The question here is which of 10 crystals of four elements has a band gap of 4.56 eV, within 0.09 eV. The band gap is calculated one candidate at a time with G0W0@PBEsol in VASP. For the relaxation of the crystal structures, r2SCAN was used, a different method from the one behind these values. For every candidate, the mean atomic mass is already available, as shown below.

```
candidate   structure  mean atomic mass (u)
Ba2HfTiO6       Fm-3m                 59.70
AlInSbAs         Pmm2                 84.62
ScAl2InN4        P2/m                 33.72
ZrTeH2O6          R-3                 31.68
Si3GeSn2N8         Cc                 36.17
YGaCu2O4         Imm2                 43.71
YZnSiN3            Cc                 37.40
BaTiSO2        P4/mmm                 49.85
AlGaIn2P4          Cm                 56.28
ZrTiSn2O6       Fm-3m                 47.25
```

For crystals of four elements, previous calculations suggest that a higher mean atomic mass usually goes together with a smaller value of the band gap. The search made use of this trend.

The first calculation is for ZrTiSn2O6 and gives 2.14 eV. This is too low, so the next candidate has a lower mean atomic mass: ZrTeH2O6, with 31.68 u. It gives 4.61 eV. Since this lies within the tolerance, this crystal is the one being searched for.